At which biaxial strain in the (001) plane does the strain normal to the plane of CaClF (P4/nmm) come to 0.984 %, within 0.200 %? I tried to answer this with LDA calculations in Quantum ESPRESSO 7.5. I could only run the calculations at -1.5, -0.75, +0.75 and +1.5 %, so the answer has to come from those settings.

The first calculation, at -1.5 %, comes out at 2.006 %.

So far the value was too high. It is well established that a crystal that is stretched in a plane usually gets thinner across it, so the next setting to try was +0.75 %, and it gave -0.899 %.

By a straight line through the last two points, the target should lie around -0.71 %. At -0.75 %, the nearest setting, the result is 0.963 %.

This is within the tolerance, so the search is over.